Screening crystals of space group Pmmm by their band gap

Here 12 crystals of space group Pmmm are checked one at a time for a band gap of 0.9 eV, to within 0.2 eV, using HSE06 in VASP. The geometries used here had been relaxed with r2SCAN first.

The mean atomic mass of every candidate is already known and listed below.

```
candidate,mean atomic mass (u)
YSc2AlN4,33
YSc2BN4,31
SrCaTiSnO6,39
TiTaNb2O8,45
Hg6Te3SeS2,144
ZrTi3O8,30
Pb4Se3S,137
BaSrHfTiO6,55
YSc2InN4,44
TaIrO4,73
TaNbW2,160
YSc2GaN4,38
```

Earlier results for crystals of space group Pmmm show that those with a higher mean atomic mass mostly have a smaller band gap. We use this to choose the next candidate.

The search opens with BaSrHfTiO6, whose band gap is 3.8 eV. The result is too high. We move to Hg6Te3SeS2, whose mean atomic mass is higher at 144 u, and get 0.0 eV. Drawing a straight line through the last two results, the target should lie near a mean atomic mass of 123 u. The closest remaining candidate is Pb4Se3S (137 u), which gave 0.8 eV. This crystal meets the target, and we stop.